Finding a crystal with a chosen minimum direct gap among crystals of space group Cm

Which of 11 crystals of space group Cm has a minimum direct gap of 0.17 eV, to within 0.04 eV? We calculate the minimum direct gap for one candidate at a time, using PBE+D3(BJ) in GPAW 26.7.0.

Earlier calculations give the mean nearest-neighbour distance of each candidate, as listed in the table below.

```
candidate    mean nearest-neighbour distance (Å)
AlGa2InS6                                  2.327
Ga5InTe5Se                                 2.581
Ga7InSe4S4                                 2.418
AlCuBr2Cl2                                 2.408
ScSbTe2Se                                  2.821
WMoO4                                      2.029
W4SeS7                                     2.417
Si3Ge3As2P4                                2.329
Bi6Te4Se3S2                                2.944
AlGa4InAs6                                 2.473
AlInS3                                     2.396
```

Earlier results for crystals of space group Cm show that mean nearest-neighbour distance and minimum direct gap mostly move in opposite directions, so that a larger mean nearest-neighbour distance tends to go with a smaller value of minimum direct gap. We use this to guide the choice among the candidates.

We start with AlGa2InS6, for which the calculation gives 1.19 eV. The value lies above the target, so the next candidate should have a larger mean nearest-neighbour distance. We take ScSbTe2Se, with 2.821 Å, and obtain 0.46 eV. Since the result is too high, we choose Bi6Te4Se3S2, whose mean nearest-neighbour distance of 2.944 Å is larger. The calculation gives 0.16 eV. We have therefore found the crystal we were looking for, after three runs in total.